# Search among crystals that contain yttrium for a given band gap

Which of 13 crystals that contain yttrium has a band gap within 0.2 eV of 2.5 eV? Candidates are calculated one by one with LDA in SIESTA. The calculations use geometries relaxed earlier with PBEsol.

The following table gives the known mean atomic mass of each candidate.

| candidate | structure | mean atomic mass (u) |
|---|---|---|
| Y2InN3 | C2/c | 56 |
| Y4GaN5 | R-3m | 50 |
| YAlO3 | Pnma | 33 |
| YAlO3 | R-3c | 33 |
| Y3Cu2Au | P-3m1 | 98 |
| YCoIr4 | Cmmm | 153 |
| Y2Si3N4O3 | P-42_1m | 31 |
| YAg3Si2 | P6/mmm | 78 |
| Y2CuO4 | I4/mmm | 44 |
| Sr2YInSe5 | Cmc2_1 | 86 |
| YAuPb | half-Heusler | 164 |
| YIr5 | P6/mmm | 175 |
| YNbO4 | P2_1 | 41 |

The candidates are crystals that contain yttrium. For such crystals that contain yttrium, earlier results link a higher mean atomic mass with a smaller band gap in most cases. The choice relies on this link.

Starting with Y3Cu2Au, the result is 0.0 eV. Since the value is below the target, a crystal with a lower mean atomic mass is chosen next. This is Y2Si3N4O3 (31 u), which gives 2.7 eV. This crystal meets the target, which ends the search.